A target Fermi velocity: choosing among crystals of the CsCl type that contain rhodium

Here the search runs over crystals, not settings: 9 crystals of the CsCl type that contain rhodium, each calculated in turn with PBEsol in VASP, until one has a Fermi velocity of 2.827 ×10⁵ m/s within 0.100 ×10⁵ m/s. Earlier calculations give the volume per atom of each candidate:

\begin{tabular}{lr}
\hline
candidate & volume per atom (Å³) \\
\hline
RhPb & 18.33 \\
CuRh & 12.59 \\
CoRh & 12.47 \\
ZnRh & 13.17 \\
RhRu & 13.83 \\
ZrRh & 17.22 \\
TiRh & 14.46 \\
HfRh & 16.78 \\
GaRh & 13.44 \\
\hline
\end{tabular}

Among crystals of the CsCl type that contain rhodium, a larger volume per atom mostly goes with a higher Fermi velocity, according to earlier results. This helps us choose.

The first candidate is CuRh, with a Fermi velocity of 3.128 ×10⁵ m/s.

Too high. We pick a crystal with a smaller volume per atom, CoRh (12.47 Å³), and get 2.879 ×10⁵ m/s.

That matches 2.827 ×10⁵ m/s closely enough, and we have found our crystal.